Using UPET 0.3.1 with PET-OMat-S, candidates from 11 crystals that contain cobalt are calculated one by one until the density matches 7.6 g/cm³ within 0.3 g/cm³.

The mean atomic mass of each candidate is already known and is listed below:

```
candidate  structure  mean atomic mass (u)
Co4NiSi10       R-3m                    38
CoNi6Pt         Pmm2                    76
MnCoNiPt        Pmmm                    92
Co2As2O7        C2/m                    35
Lu2Co3Si5       Ibam                    67
Al6Co2Ni       P-3m1                    38
CoF2          rutile                    32
Fe3CoPt3          Cm                   116
Fe6CoPt         Amm2                    74
CoAg2Pb      Heusler                   120
SrLaCoO4        Cmcm                    50
```

In earlier results for crystals that contain cobalt, crystals with a higher mean atomic mass mostly show a higher density. That is the rule used here to select candidates. The search begins with Al6Co2Ni, whose density is 4.1 g/cm³. Since the result is too low, we pick a crystal with a higher mean atomic mass, namely Fe6CoPt (74 u), and get 9.9 g/cm³. Next, a linear estimate from the last two results gives a mean atomic mass of about 60 u, so Lu2Co3Si5 (67 u) is calculated. It gives 7.7 g/cm³. Since the result lies within the tolerance, the search is over and this crystal is the one sought.